We want the mean nearest-neighbour distance of BP (zinc blende) at 1.957 Å, within 0.001 Å, and need the strain along [001] under uniaxial stress that gets us there. Method: r2SCAN, program: the unnamed code. The available settings are limited to -2.4, -1.6, -0.8 and 0 %, and the answer must be sought among these.

The first run, at 0 %, gives 1.964 Å. With the value too high and knowing that stretching a crystal usually moves its atoms apart, we step over to -1.6 %. That run gives 1.958 Å. This falls within the tolerance of the target, and the search ends after two runs.